Finding the pressure at which the mean nearest-neighbour distance of AlInAs2 (P-4m2) is 2.47 Å, within 0.01 Å, took several r2SCAN calculations in VASP, which I describe below. Runs are possible only at 0, 2, 4, 6 and 8 GPa, so that is the set of settings to choose from.

To begin with I tried 0 GPa, which gave 2.51 Å. The value so far was too high, and since pressure usually brings the atoms closer together, the next setting had to lie on the side that corrects this. I chose 2 GPa, which gave 2.49 Å. Drawing a straight line through the last two results puts the target at roughly 4.0 GPa. The closest setting I could use was 4 GPa, and there the result was 2.47 Å. Since this lies within the tolerance, the search was complete after three runs.